To find the strain along [0001] under uniaxial stress at which the mean nearest-neighbour distance of BN (wurtzite) comes to 1.5508 Å (within 0.0004 Å), I ran LDA calculations in the unnamed plane-wave code. The available runs are at -3, -1.5, 0, +1.5 and +3 %, and computing at any other setting was not possible.

At 0 %, the first calculation comes out at 1.5483 Å. The value so far is too low. Since stretching a crystal usually moves its atoms apart, the next setting to try is +3 %, which gave 1.5508 Å. So +3 % does it, giving 1.5508 Å, within range of 1.5508 Å, after two runs.